### Step by step: reaching a chosen band gap in ZrTeH2O6 (R-3) by changing the pressure

We want to find the pressure at which ZrTeH2O6 (R-3) has a band gap of 4.850 eV, allowing 0.020 eV either way. Each run is a calculation with HSE06@PBE in GPAW. Before these calculations, the crystal structures had been relaxed with a different method, r2SCAN. Runs are available at 0, 4, 8 and 16 GPa and at no other settings.

Starting at 0 GPa, the calculation returns 4.625 eV.

The value from the first run, made at the end of the range, is too low. The remaining settings all lie on one side, so 4 GPa comes next. It yields 4.740 eV.

From a linear estimate through the last two runs we get about 7.8 GPa, so we run at the nearest available setting, 8 GPa. It gives 4.847 eV.

This is within the tolerance of the target, so the search ends here after three runs.